Adjusting the change in volume per atom of BeSO4 (I-4) by varying the pressure

The aim of this experiment is to find the pressure at which BeSO4 (I-4) has a change in volume per atom of -17.3 %, with a tolerance of 0.8 %. The runs use PBE in VASP. We can perform runs at 4, 8, 12 and 16 GPa, but at no other settings.

We begin at 12 GPa, which yields -22.0 %.

This is too low. One run does not show which way to move, so a second run is made at 4 GPa. It gives -10.3 %.

Assuming a straight-line dependence through the last two runs, the target would be met at about 8.8 GPa. At 8 GPa, the nearest available setting, the result is -17.1 %.

With this the target of -17.3 % is met within the tolerance, and the search is complete.